This page tracks a search: what share of Se replaced by S brings the density of states near the Fermi level of PdSe2 (CdI2 type) to 0.369 states/eV per atom, to within 0.002 states/eV per atom? The calculations use r2SCAN+D3(BJ) in VASP. We pick the answer from 0, 12.5, 50, 87.5 and 100 %, because those are the only settings we can run.

Our first run uses 12.5 % and returns 0.365 states/eV per atom. This is too low, and one run does not show which way to go, so we try 87.5 % next. It gives 0.304 states/eV per atom.

The last step moves the result in the wrong direction. We turn back to 0 % and get 0.370 states/eV per atom. That is within the tolerance, so no further runs are needed. Interpolation between the runs places an exact 0.369 states/eV per atom at roughly 2.5 %.